Using PBEsol in the unnamed plane-wave code, we determine the biaxial strain in the (001) plane at which NaLaZr2O6 (Imm2) attains a band gap of 3.63 eV, to within 0.01 eV. We compute this quantity only at 0, +1.2, +2.4 and +3.6 %.

Starting at +1.2 %, we obtain a value of 3.77 eV.

The value exceeds the target. Since one run does not reveal the direction, we calculate a second point at +2.4 % and obtain 3.63 eV.

This result lies within the tolerance, and the search ends.